### Tuning the mean nearest-neighbour distance of Co2NiRuSi8 (C2/m) by biaxial strain in the (100) plane

The question is at which biaxial strain in the (100) plane the mean nearest-neighbour distance of Co2NiRuSi8 (C2/m) reaches 2.296 Å, within 0.002 Å. It is answered by calculations with r2SCAN in VASP. At settings other than -2, -1, 0, +1 and +2 %, no runs could be done.

At 0 %, the first calculation yields 2.305 Å. It is known that stretching a crystal usually moves its atoms apart. With the current value too high, the search therefore moves to -1 %, where the result is 2.297 Å. With this value the tolerance is met, and the search is complete.